At which biaxial strain in the (001) plane does the volume per atom of Sr2TiNbO6 (P4/mmm) reach 12.317 Å³, within 0.020 Å³? This is answered with PBEsol calculations in SIESTA. The calculations are limited to -1, -0.5, 0, +0.5 and +1 %, and no other settings are possible.

Starting at −1 %, the value comes out as 12.216 Å³.

Current value: too low. Because stretching a crystal usually gives it more volume, the search moves toward 0 %. Result: 12.401 Å³.

From the last two results, a straight line meets the target at roughly −0.45 %. The run at −0.5 %, the closest available, gives 12.308 Å³.

With this, the target 12.317 Å³ is met within the tolerance. The search is complete.